Calculations with Quantum ESPRESSO, using rVV10, are performed candidate by candidate in order to find which of 9 crystals of four elements has a band gap of 0.315 eV, within 0.060 eV. The following table lists the known mean atomic mass of all candidates.

```
candidate	structure	mean atomic mass (u)
Ga2GeTe2Se2	R-3m	89
GeSnSeS	Pm	76
GeSb2Te2Se2	R3m	104
SnBiSbTe4	R3m	137
Ga3In3Sb2N4	P3m1	71
AgCNO	P2_1/m	37
Sc2TiPbO6	R32	44
ScGaBN3	Amm2	28
Al3Ga3Sb2N4	P3m1	49
```

Among crystals of four elements, a higher mean atomic mass has generally gone together with a smaller band gap in earlier results. The search makes use of this. The calculation for SnBiSbTe4, the first candidate, yields 0.198 eV. As the result falls short of the target, the next candidate should have a lower mean atomic mass. GeSb2Te2Se2, with 104 u, yields 0.329 eV. The result agrees with the target of 0.315 eV to within the tolerance, so this crystal is the one required.